The aim is to find the biaxial strain in the (001) plane giving Si5GeN8 (Pm) a volume per atom of 11.163 Å³, accurate to 0.020 Å³. Each run is a PET-OMat-S calculation in UPET. We can run calculations at -1.6, -0.8, 0, +0.8 and +1.6 % and at no other settings.

Starting at 0 %, the result is 10.946 Å³. As stretching a crystal usually gives it more volume, and the result so far is too low, +1.6 % is tried next. It yields 11.171 Å³. That is within the tolerance, and the search is complete.